We want a crystal with a minimum direct gap of 1.07 eV, to within 0.10 eV, from a list of 11 crystals that contain phosphorus. The calculations, with MS2 in GPAW, go one candidate at a time. To guide the choice, the table below gives the mean atomic mass of each candidate, which is known in advance.

```
candidate	mean atomic mass (u)
In3AsP2 (P3m1)	80
Al4Sb2AsP (I-42m)	57
Ga3As2P (P3m1)	65
Ga2InAsP2 (P3m1)	65
AlP (zinc blende)	29
Ba2TlPCl2 (P-6m2)	97
Ga3AsP2 (P3m1)	58
BP (wurtzite)	21
AlGaAsP (Pmm2)	51
Al2AsP (P3m1)	40
CsK2P (Heusler)	61
```

For crystals that contain phosphorus, earlier results suggest a useful rule: where the mean atomic mass is higher, the minimum direct gap is mostly smaller. This helps decide which candidate to try.

The calculation for AlP, the first candidate, gives 4.07 eV. The result is above the target. Turning to a crystal with a higher mean atomic mass, we pick In3AsP2 (80 u) and get 0.58 eV. Since the value falls short, the search moves to Ga2InAsP2, whose mean atomic mass of 65 u is lower. It gives 0.61 eV. This is too low, so the next candidate should have a lower mean atomic mass: Al4Sb2AsP, with 57 u. It gives 1.09 eV. The target of 1.07 eV has now been reached closely enough, and this crystal ends the search after four runs.